# Finding the biaxial strain in the (0001) plane that gives HfS2 (CdI2 type) the wanted minimum direct gap

So here's the problem: for HfS2 (CdI2 type), what biaxial strain in the (0001) plane gives a minimum direct gap of 1.52 eV, to within 0.01 eV? We'll work it out with PBE+D3(BJ) calculations in VASP 6.6.1. Runs exist for -3, -2, -1 and 0 %. Those are the only settings we can pick from.

At 0 %, the first calculation comes out at 1.80 eV. So the opening run was at the edge of the range, and it gave too high a value. There is no room to go further out, which means every remaining candidate is on one side. We take -2 % next and get 1.68 eV. We're closer but still short of the target, so we go on to -3 %. That gives 1.52 eV. So the result falls within the tolerance, and the search is finished after three runs.